The aim of this numerical experiment is to find the biaxial strain in the (0001) plane at which the density of NaGdSeS (R3m) reaches 5.20 g/cm³, within 0.02 g/cm³, using PBEsol calculations in VASP 6.6.1. Runs are available at -3, -1.5, 0, +1.5 and +3 % and at no other setting.

Starting at 0 %, we obtain 5.05 g/cm³. As the current result is too low and stretching a crystal usually lowers its density, the search continues on the side this indicates, with -1.5 %. That run gives 5.14 g/cm³.

Drawing a straight line through the two most recent results, we estimate that the target is reached near -2.5 %. We therefore run at -3 %, the closest available setting, and obtain 5.24 g/cm³. Between the neighbouring settings -3 % and -1.5 % the result passes the target of 5.20 g/cm³, but neither lies within the tolerance, so no setting is found. The nearest is -3 %, which gives 5.24 g/cm³. A linear interpolation between the two results reaches the target at roughly -2.4 %.